The question is which of 14 crystals that contain phosphorus has an estimated Vickers hardness of 6.50 GPa, within 0.08 GPa. The estimated Vickers hardness is calculated with PET-OMAD-S in UPET, one candidate after the other.

Below is the formation energy for each candidate. These values come from earlier calculations.

| candidate | formation energy (eV/atom) |
|---|---|
| GaInP2 (P-4m2) | −0.281 |
| Al3GaSb3P (Amm2) | −0.155 |
| In3AsP2 (Cmc2_1) | −0.198 |
| Al3In3AsP5 (P1) | −0.360 |
| Al3AsPN (P3m1) | −0.495 |
| AlGa7As5P3 (Cm) | −0.354 |
| Al7InAs3P5 (Cm) | −0.468 |
| Ga3InSb3P (R3m) | −0.124 |
| Ga3SbP2 (I-4m2) | −0.261 |
| Ga4SbAsP2 (Cm) | −0.268 |
| In5As3P2 (R3m) | −0.194 |
| Al2GaP3 (I-4m2) | −0.511 |
| In8SbAs4P3 (R3m) | −0.166 |
| GaIn3P4 (P-43m) | −0.239 |

Earlier results for crystals that contain phosphorus show that those with a higher formation energy mostly have a lower estimated Vickers hardness. This guides the choice.

Candidate 1 is Ga3InSb3P, with a result of 3.85 GPa. Below the target, so we move to a lower formation energy. Al2GaP3 has −0.511 eV/atom and gives 6.54 GPa. This crystal meets the target of 6.50 GPa. The search ends here.